# Which of the crystals of space group P4/mmm that contain iodine has the wanted effective electron mass

Out of 11 crystals of space group P4/mmm that contain iodine, we want the one with an effective electron mass of 1.0 mₑ, within 0.1 mₑ. Calculations use PBE+D3 in CP2K 2026.2 and treat one candidate at a time.

Before starting, it helps to collect what earlier calculations tell us about the band gap of each candidate:

```json
[
  {"candidate": "K4HI3", "band gap (eV)": 3.43},
  {"candidate": "RbPbI2Br", "band gap (eV)": 1.14},
  {"candidate": "Rb3HI2", "band gap (eV)": 3.01},
  {"candidate": "CaLi4Se2I2", "band gap (eV)": 2.46},
  {"candidate": "Cs3HI2", "band gap (eV)": 2.88},
  {"candidate": "K3HI2", "band gap (eV)": 3.34},
  {"candidate": "Cs2BaPbI6", "band gap (eV)": 1.74},
  {"candidate": "K2IBr", "band gap (eV)": 3.02},
  {"candidate": "BaLi4Se2I2", "band gap (eV)": 1.37},
  {"candidate": "SrLi4Se2I2", "band gap (eV)": 2.21},
  {"candidate": "Li4PbSe2I2", "band gap (eV)": 0.76}
]
```

In earlier work on crystals of space group P4/mmm that contain iodine, crystals with a larger band gap mostly had a larger effective electron mass. We rely on this trend, within crystals of space group P4/mmm that contain iodine, to pick the next candidate.

For Rb3HI2, the first crystal we calculate, the effective electron mass is 0.5 mₑ. The result is below target, so K4HI3, with a larger band gap of 3.43 eV, is next. It gives 1.0 mₑ. That makes it the crystal we set out to find.